# Screening crystals of three elements for a chosen minimum direct gap

Here is a search problem. Which of these 12 crystals of three elements has a minimum direct gap of 8.1 eV to within 0.2 eV? We answer it with the unnamed plane-wave code at the HSE06 level, one candidate after another. Here is the mean nearest-neighbour distance of each candidate, taken from earlier calculations.

```
candidate         structure  mean nearest-neighbour distance (Å)
BaTiS3                 P4mm                                2.520
SnSiO4                F-43m                                1.656
KTaO3      cubic perovskite                                2.158
CaGeO3     cubic perovskite                                2.020
LuIn3C3            P6_3/mmc                                2.296
Sc2GeTe4              I-4m2                                2.895
Li2SnF6                P321                                1.961
SrSnO3                 Pnma                                2.148
ScIn3C3            P6_3/mmc                                2.269
Y3NbO7                 Cmcm                                2.078
Ga4SbAs3                 Cm                                2.486
ZnSiP2                I-42d                                2.285
```

For crystals of three elements, earlier results show the mean nearest-neighbour distance and the minimum direct gap mostly moving in opposite directions, so a larger mean nearest-neighbour distance suggests a smaller minimum direct gap. That guides our choice.

Our first calculation is for LuIn3C3, and it gives a minimum direct gap of 1.0 eV.

Since the result is too low, Li2SnF6 comes next. Its mean nearest-neighbour distance of 1.961 Å is smaller. The calculation gives 8.0 eV.

That matches the target of 8.1 eV, so the search ends with this crystal.